This entry determines the strain along [110] under uniaxial stress at which the density of Ba2HfTiO6 (P4/mmm) reaches 7.389 g/cm³, within 0.005 g/cm³, using PBEsol calculations in VASP. The data cover the settings -2.4, -1.6, -0.8 and 0 % and no others.

Starting at 0 % yields 7.327 g/cm³.

It is known that stretching a crystal usually lowers its density. With the current value too low, the next run uses −0.8 % and yields 7.358 g/cm³.

A straight line through the last two runs reaches the target at about −1.60 %. The nearest available setting is −1.6 %, which gives 7.388 g/cm³.

That result meets the target of 7.389 g/cm³ within the tolerance, so no further runs are needed.